To find the strain along [100] under uniaxial stress at which GaAlAs2 (P-4m2) had a mean nearest-neighbour distance of 2.411 Å, within 0.001 Å, a series of LDA calculations was run in the unnamed code. Runs could be performed only at -3, -1.5, 0, +1.5 and +3 %.

The first run, at +1.5 %, gave 2.433 Å. Because stretching a crystal usually moves its atoms apart, and the value obtained so far was too high, the appropriate next setting was -1.5 %. It gave 2.421 Å. A straight line through the last two runs reached the target at about -4.0 %. The nearest available setting was -3 %, which gave 2.411 Å. Since this fell within the tolerance, the search stopped after three runs.